**Tuning the shear modulus of ZrC (rock salt) by share of Zr replaced by Ta**

Calculations with PBEsol, performed in VASP, are used to determine the share of Zr replaced by Ta at which the shear modulus of ZrC (rock salt) equals 171 GPa to within 3 GPa. Within this study, a crystal can be evaluated at 0, 25, 50 and 75 % only.

A first calculation is made at 75 % and returns 226 GPa. The initial calculation was made at an extreme setting and produced a value above the target. This leaves only settings on one side, and the search proceeds to 25 %, for which the result is 191 GPa. Although the change was in the right direction, the target was not reached. Continuing to 0 % yields 171 GPa. The target of 171 GPa is thereby met within the tolerance, and the search stops here.